The aim of this part is to find the biaxial strain in the (10-10) plane at which the strain normal to the plane of NiPd (WC type) reaches -0.9 %, to within 0.2 %, using CHGNet 0.3.0 calculations in the chgnet package. Only the settings -1.5, -0.75, +0.75 and +1.5 % were available for the runs.

A first run was made at -0.75 % and gave 1.0 %.

It is known that a crystal that is stretched in a plane usually gets thinner across it. As the current value was too high, this pointed towards +0.75 %, and that run returned -0.9 %. Since this result lies within the tolerance, the search was complete after two runs.